Search over biaxial strain in the (001) plane for a given band gap of AgIO4 (I-42m)

This search varies the biaxial strain in the (001) plane for AgIO4 (I-42m). The target band gap is 0.32 eV, within 0.01 eV. Each run is a calculation with SCAN in VASP. The structures used here come from a relaxation with PBE+D3(BJ). That step came first. The available settings are -1, -0.5, 0, +0.5 and +1 %. No other setting can be run.

Run 1 is at −0.5 %. It gives 0.24 eV. Too low. With one run, the way to go is unclear. The second run, at +0.5 %, gives 0.29 eV.

The last two runs define a straight line. It meets the target near +1.10 %. The closest setting is +1 %, which gives 0.32 eV. This is within the tolerance. The search ends.